### Setting the minimum direct gap of NbAsO4 (Pna2_1) by variation of strain along [001] under uniaxial stress

The strain along [001] under uniaxial stress giving a minimum direct gap of 2.78 eV ± 0.01 eV for NbAsO4 (Pna2_1) is sought. Runs are made with PBEsol in VASP. Calculations can be carried out at 0, +0.8, +1.6 and +2.4 % and at no other settings.

At 0 %, 2.89 eV is obtained. Since the first run, at the outermost setting, came out too high, the search is confined to the settings on one side of it. The next run, at +1.6 %, gave 2.81 eV. A straight line through the last two runs reaches the target at about +2.20 %. The nearest available setting, +2.4 %, gives 2.78 eV. This meets the target of 2.78 eV within the tolerance. No further runs were made.